The question is which biaxial strain in the (0001) plane brings the minimum direct gap of B6O (R-3m) to 2.341 eV, within 0.007 eV. Runs with LAK in VASP 6.6.1 are used to find it. The available runs cover the settings -3, -2, -1 and 0 %. No other setting can be run.

A first calculation is made at 0 %. It yields 2.281 eV. The first run was made at an extreme setting. Its result was too low. This left only the settings on one side as candidates. The next choice was −1 %, which gave 2.323 eV. The target has not yet been reached in this direction. Continuing to −2 % gives 2.358 eV. Between the neighbouring settings −2 % and −1 %, the result passes the target of 2.341 eV. Neither of the two results is close enough to count. The closest is the one for −2 %, at 2.358 eV. The target would be reached at about −1.5 % if the result varied linearly between them.